# Determination of the biaxial strain in the (10-10) plane at which CdS (P6_3mc) attains a target density

Calculations with Stillinger-Weber in LAMMPS 22 Jul 2025 were used to find the biaxial strain in the (10-10) plane that brings the density of CdS (P6_3mc) to 4.794 g/cm³ within 0.005 g/cm³. The computed settings are restricted to 0, +0.5, +1 and +1.5 %.

A first run was made at 0 %. It gives 4.830 g/cm³.

Because stretching a crystal usually lowers its density and the present value is too high, setting +0.5 % was taken next. It gave 4.795 g/cm³. This meets the target within the tolerance, so the search terminates.